Choice of biaxial strain in the (0001) plane for a target density of Sc3In2N5 (R-3m)

Target: a density of 6.15 g/cm³ for Sc3In2N5 (R-3m), within 0.01 g/cm³. The biaxial strain in the (0001) plane is varied, and each run is calculated with PBEsol in VASP. The available settings are limited to -1.6, -0.8, 0, +0.8 and +1.6 %.

A first run at −0.8 % gives 6.22 g/cm³.

The result so far is too high. The search continues on the side indicated by the fact that stretching a crystal usually lowers its density, with 0 % giving 6.15 g/cm³. This satisfies the target within tolerance, and the search ends.